Setting the volume per atom of Sr2TiNbO6 (P4/mmm) with the strain along [100] under uniaxial stress: a worked example

The target is a volume per atom of 12.834 Å³ for Sr2TiNbO6 (P4/mmm). A deviation of up to 0.020 Å³ is acceptable. We change the strain along [100] under uniaxial stress and calculate with SevenNet-0 in SevenNet. Only the following settings can be chosen for a run: -3, -1.5, 0, +1.5 and +3 %.

Let us start with 0 %. The result is 13.021 Å³.

The current value is too high. Here the physics helps, since stretching a crystal usually gives it more volume. The next setting is therefore -3 %. It gives 12.834 Å³.

This result is within the tolerance. No more runs are needed.